The question is at which strain along [0001] under uniaxial stress the volume per atom of CdH2O2 (P-3m1) reaches 10.04 Å³, within 0.01 Å³. Calculations with MACE-MPA-0+D3(BJ) in MACE answer it. Only the settings -1.5, -1, -0.5 and 0 % are available for runs.

Run 1: 0 %. Result: 10.11 Å³.
Status: the value is too high. Known relation: stretching a crystal usually gives it more volume. Next setting: -1 %. Result: 10.04 Å³.
This value is within the tolerance around the target of 10.04 Å³. The search is complete after two runs.